# Screening iron-doped crystals that contain aluminium for a target change in volume per atom

Using SevenNet with SevenNet-l3i5, we calculate the change in volume per atom of 14 iron-doped crystals that contain aluminium, one at a time, until one reaches −1.18 % within 0.09 %.

Earlier calculations give the distance to the site's neighbours of each candidate, listed below.

| candidate | crystal structure | defect | mean distance to neighbours (Å) |
|---|---|---|---|
| Sc3AlN | Pm-3m | Fe-doped, cell of 35 atoms | 3.072 |
| TiAl2 | I4_1/amd | Fe-doped, cell of 24 atoms | 2.762 |
| Al2NiO4 | spinel | Fe-doped, cell of 28 atoms | 1.989 |
| AlRu | CsCl type | Fe-doped, cell of 32 atoms | 2.633 |
| Al2CuO4 | spinel | Fe-doped, cell of 28 atoms | 1.929 |
| MgAl2O4 | Cmcm | Fe-doped, cell of 42 atoms | 2.190 |
| Mn2AlB2 | Cmmm | Fe-doped, cell of 25 atoms | 2.129 |
| Al6CoNi | P-6m2 | Fe-doped, cell of 32 atoms | 2.590 |
| TiAlNi2 | Heusler | Fe-doped, cell of 32 atoms | 2.539 |
| Al4CuW | Cmme | Fe-doped, cell of 36 atoms | 2.531 |
| AlIn3N4 | P-43m | Fe-doped, cell of 32 atoms | 1.980 |
| Al2Ru | I4/mmm | Fe-doped, −0.5% biaxial strain in the (001) plane, cell of 27 atoms | 2.773 |
| Al2Ir | P4/mmm | Fe-doped, cell of 24 atoms | 2.652 |
| Hf2Al3Cu | R-3m | Fe-doped, cell of 24 atoms | 2.556 |

Since earlier results for iron-doped crystals that contain aluminium mostly pair a larger distance to the site's neighbours with a smaller change in volume per atom, we choose candidates accordingly. Starting with Fe-doped MgAl2O4, we obtain a change in volume per atom of 0.46 %. To bring the value down, the search moves to a larger distance to the site's neighbours and takes Fe-doped Al2Ru (2.773 Å), which gives −0.53 %. The value is above the target. The next candidate should have a larger distance to the site's neighbours. Fe-doped Sc3AlN has 3.072 Å, and it gives −1.39 %. No crystal matching the target of −1.18 % was found. Following the search rule, the results point to a distance to the site's neighbours between 2.773 Å and 3.072 Å, yet no untried candidate lies in that interval. The closest result was for Fe-doped Sc3AlN, at −1.39 %.